Finding the share of Si replaced by Sn at which SiGe (zinc blende) reaches a target bulk modulus

Which share of Si replaced by Sn gives SiGe (zinc blende) a bulk modulus of 50.0 GPa, allowing 1.0 GPa? The answer comes from calculations with PET-OMat-S, run in UPET. Runs can only be done at 0, 25, 50, 75 and 100 %. Nothing in between is available.

The first run, at 50 %, gives 54.8 GPa.

This is too high, and a single run does not show which way to go. A second run at 25 % gives 63.1 GPa.

Joining the last two results by a straight line gives about 64 % for the target. At 75 %, the nearest setting, the result is 50.4 GPa.

This lies within the tolerance, and the search ends.